### Crystals that contain selenium screened for a target lattice thermal conductivity at 300 K

The task is to find, among 9 crystals that contain selenium, one whose lattice thermal conductivity at 300 K equals 37 W/(m K) within 3 W/(m K). Calculations with PET-MAD-S 1.6+D3(BJ) in UPET 0.3.1 are done one candidate at a time. The mean atomic mass requires no new calculation. The table shows it for every candidate.

```
candidate          mean atomic mass (u)
MgCd4Te3Se2 (R3m)                 101.5
MgZnSeS (P3m1)                     50.2
TiPtSe2S2 (Cm)                     77.5
HfSe2 (CdI2 type)                 112.1
Be8SeS7 (F-43m)                    23.5
BSe (P-3m1)                        44.9
Cd3Te2Se (I-4m2)                  111.9
Be2SeS (P-4m2)                     32.3
Na8SeS3 (Pm-3m)                    29.9
```

Earlier results suggest a rule that holds for crystals that contain selenium. Where the mean atomic mass is higher, the lattice thermal conductivity at 300 K is mostly lower. We follow this rule in choosing candidates.

First, MgCd4Te3Se2 is calculated. Its lattice thermal conductivity at 300 K is 3 W/(m K). Too low. We move to a lower mean atomic mass and select TiPtSe2S2, with 77.5 u. There the value is 9 W/(m K). The value is too low. A lower mean atomic mass is called for, so BSe comes next (44.9 u). The result is 71 W/(m K). The value is too high. A higher mean atomic mass is called for, so MgZnSeS comes next (50.2 u). The result is 13 W/(m K). This search closes without a result after four runs. Its guiding rule and the values found so far point to a mean atomic mass above 44.9 u and below 50.2 u. No candidate left untried lies in that window. The best approach was 13 W/(m K), for MgZnSeS.